Adjusting the pressure to set the electronic permittivity of NaLiNb2O6 (R3)

This section describes a search: at which pressure does the electronic permittivity of NaLiNb2O6 (R3) come to 5.51, within 0.01? The calculations were done with PBEsol, using Quantum ESPRESSO 7.5. We can run the calculation at 0, 2, 4 and 8 GPa, and at no other setting.

The first run, at 0 GPa, gives 5.34.

Because the first run already sat at the end of the range and came out too low, every remaining setting lies on one side of it. We therefore continued with 2 GPa and obtained 5.40.

A linear estimate from the last two runs puts the target near 5.7 GPa. We run at 4 GPa, the closest setting available, and get 5.44.

From the last two runs, a linear estimate gives about 7.5 GPa. At 8 GPa, the nearest available setting, the result is 5.51.

With this result inside the tolerance, the search is complete. It took four runs in total.